Finding a target Young's modulus among crystals of four elements

Using MACE-MPA-0+D3(BJ) in MACE, we calculate the Young's modulus of 15 crystals of four elements one at a time until one reaches 200.39 GPa, within 8.00 GPa. From earlier calculations, each candidate has the following formation energy:

```
candidate	formation energy (eV/atom)
SrSn2PbO6 (Pmm2)	-2.052
GeSn3Se3S5 (Pm)	-0.424
Bi5SbTe2S7 (Cm)	-0.413
Na2Sb2Te3Se (Pm)	-0.519
Sr2ZrHfO6 (C2/m)	-3.568
Ba3Ti2SnO9 (Amm2)	-3.027
In6SbAs2P3 (Cm)	-0.146
NaLiN2O6 (R-3)	-1.193
ScAl2GaN4 (P4mm)	-1.173
MgZnCdO3 (Cmc2_1)	-1.851
Ti2SnPbO6 (P4/mmm)	-2.454
CdHgTeSe (P3m1)	-0.278
Ca2ScNbO6 (Pmm2)	-3.189
CaAlGa3O7 (P1)	-2.540
Hg7Te5SeS (Cm)	-0.115
```

Earlier results for crystals of four elements show that those with a higher formation energy mostly have a lower Young's modulus. We use this to guide the choice. We begin the search with Ti2SnPbO6 and obtain 239.59 GPa. Since the value lies above the target, we move to a higher formation energy and take MgZnCdO3, at -1.851 eV/atom. It yields 79.98 GPa. The value is too low. Next comes SrSn2PbO6, whose formation energy of -2.052 eV/atom is lower, and it gives 193.17 GPa. This is the crystal we are looking for, so the search stops here.